The following runs, performed with PBEsol in VASP, seek the biaxial strain in the (001) plane that brings the mean nearest-neighbour distance of TiNbCu3 (I4mm) to 2.562 Å, with a tolerance of 0.001 Å. Calculations are available only at the following settings: 0, +0.5, +1 and +1.5 %.

At 0 %, the initial calculation yields 2.553 Å. So far the result is too low. It is known that stretching a crystal usually moves its atoms apart. The search therefore moves to +0.5 %, which yields 2.558 Å. A linear estimate based on the last two results places the target near +0.90 %. The closest setting that can be used is +1 %, and it yields 2.563 Å. With this result inside the tolerance, the search is complete after three runs.